Calculations with PBE in GPAW with local orbitals are used to search 13 crystals that contain silicon for one with a band gap of 0.5 eV, within 0.1 eV. Only one candidate is calculated at a time.

The mean atomic mass of each candidate is already known and is listed below.

```
candidate              mean atomic mass (u)
TiSiCO6 (P2)                           20.4
Si5SnC6 (Cm)                           27.6
SiGeN2O (P2_1)                         28.9
Si3Ge4Sn (R3m)                         61.7
GaCuSi (half-Heusler)                  53.8
TiSiO4 (Pmn2_1)                        23.3
Si6Ge5C (Cm)                           45.3
Si4GeSn2CO16 (C2)                      28.8
SiGeCO6 (P2)                           23.2
SiGe (P3m1)                            50.4
Si6Ge4SnC (Cm)                         49.1
TiSiC2 (R3m)                           25.0
HfTi3Si4 (Pm)                          54.3
```

Earlier results for crystals that contain silicon show a tendency for a higher mean atomic mass to go with a smaller band gap, and this tendency guides the search.

SiGeCO6 is calculated first. The result is 4.2 eV.

Since the result exceeds the target, the next candidate should have a higher mean atomic mass. HfTi3Si4 is chosen (54.3 u), and 0.0 eV is obtained.

A straight line through the last two results puts the target at a mean atomic mass of about 50.6 u. Of the remaining candidates, SiGe comes nearest (50.4 u), and it gives 0.5 eV.

The crystal sought has thus been found, after three runs.